Our task is to find, among 13 films that contain titanium, a crystal with a work function of 3.01 eV, within 0.06 eV. Each candidate is calculated in turn with PBEsol, using VASP.

The table below gives the mean nearest-neighbour distance of every candidate, taken from earlier calculations.

```json
[
  {"candidate": "ZrHfTiN3(010)", "crystal structure": "Imm2", "film": "8.9 Å", "mean nearest-neighbour distance (Å)": 2.127},
  {"candidate": "TiAlCoNi(110)", "crystal structure": "P4mm", "film": "8.3 Å", "mean nearest-neighbour distance (Å)": 2.423},
  {"candidate": "Ti2SiGe(010)", "crystal structure": "C2/m", "film": "5.4 Å", "mean nearest-neighbour distance (Å)": 2.616},
  {"candidate": "Hf2TiC2O(110)", "crystal structure": "I4/mmm", "film": "6.8 Å", "mean nearest-neighbour distance (Å)": 2.148},
  {"candidate": "HfTi2N3(010)", "crystal structure": "C2/c", "film": "9.2 Å", "mean nearest-neighbour distance (Å)": 2.070},
  {"candidate": "Ti2WSi3Ge3(100)", "crystal structure": "–", "film": "8 Å, Ge at the surface", "mean nearest-neighbour distance (Å)": 2.565},
  {"candidate": "ZrTiPt2Si2(100)", "crystal structure": "Pmn2_1", "film": "3.8 Å", "mean nearest-neighbour distance (Å)": 2.522},
  {"candidate": "Ti5VC6(010)", "crystal structure": "C2/m", "film": "13.6 Å", "mean nearest-neighbour distance (Å)": 2.075},
  {"candidate": "Ti2W3(110)", "crystal structure": "–", "film": "11 Å, Ti at the surface", "mean nearest-neighbour distance (Å)": 2.692},
  {"candidate": "ZrHf3Ti2N6(100)", "crystal structure": "C2/m", "film": "9.4 Å", "mean nearest-neighbour distance (Å)": 2.124},
  {"candidate": "Ti6Zn2HgSn3(110)", "crystal structure": "–", "film": "7 Å, Zn at the surface", "mean nearest-neighbour distance (Å)": 2.783},
  {"candidate": "TiAl3CuPt(010)", "crystal structure": "Amm2", "film": "3.7 Å", "mean nearest-neighbour distance (Å)": 2.517},
  {"candidate": "TiSi(100)", "crystal structure": "Cmmm", "film": "7.2 Å", "mean nearest-neighbour distance (Å)": 2.615}
]
```

For films that contain titanium, earlier results suggest that the mean nearest-neighbour distance and the work function tend to rise together: a larger mean nearest-neighbour distance mostly comes with a larger work function. This helps us choose among the candidates.

1. Beginning with Ti6Zn2HgSn3(110), we find a work function of 4.23 eV.
2. As the last result is too high, we pick TiAl3CuPt(010), whose mean nearest-neighbour distance of 2.517 Å is smaller, and find 4.00 eV.
3. Since the result is too high, Hf2TiC2O(110) comes next. Its mean nearest-neighbour distance of 2.148 Å is smaller. The calculation gives 3.20 eV.
4. This is too high, so a crystal with a smaller mean nearest-neighbour distance is chosen next: Ti5VC6(010), with a mean nearest-neighbour distance of 2.075 Å. It gives 3.72 eV.
5. Against the rule of thumb, the result for Ti5VC6(010) moved away from the target, so the mean nearest-neighbour distance alone does not settle the matter. We proceed with the next step. Since the result is too high, HfTi2N3(010) comes next. Its mean nearest-neighbour distance of 2.070 Å is smaller. The calculation gives 2.99 eV.

With this result inside the tolerance, we have found the crystal we were looking for.